# Search over share of Te replaced by S for a target density in ZnTe (zinc blende)

Calculations with PBEsol in SIESTA serve to locate the share of Te replaced by S at which ZnTe (zinc blende) reaches a density of 5.307 g/cm³, within 0.070 g/cm³. Runs are possible at 0, 25, 50, 75 and 100 % only, so the answer has to be one of these settings.

The search begins at 50 %, with a result of 5.041 g/cm³. Since the value is below the target and a single run gives no direction, a second run follows at 75 %, giving 4.631 g/cm³.

According to a straight line through the two latest runs, the target should be met near 34 %. The nearest setting, 25 %, gives 5.344 g/cm³. Here the target of 5.307 g/cm³ is met within the tolerance, after three runs in total.